I want the thickness of a film with (110) faces at which the ionisation energy of RbAu (CsCl type) reaches 3.478 eV, within 0.006 eV. I calculate it with TPSS in VASP. Before computing the values, I relaxed the structures with PBE. I have no settings other than 8.9, 11.9, 14.8 and 17.8 Å to work with.

I begin with 17.8 Å and get 3.400 eV. Since the first run sat at an extreme setting and gave too low a value, only one direction is left to search. The next run used 14.8 Å. It gave 3.465 eV. Right direction, but not far enough. I go on to 8.9 Å. It gives 3.640 eV. The target sits between the results at 8.9 Å and 14.8 Å. So I run 11.9 Å. Result: 3.479 eV. That is within the tolerance, so I stop here.

Below are all runs, in the order in which I ran them.

```
thickness (Å),ionisation energy (eV)
17.8,3.400
14.8,3.465
8.9,3.640
11.9,3.479
```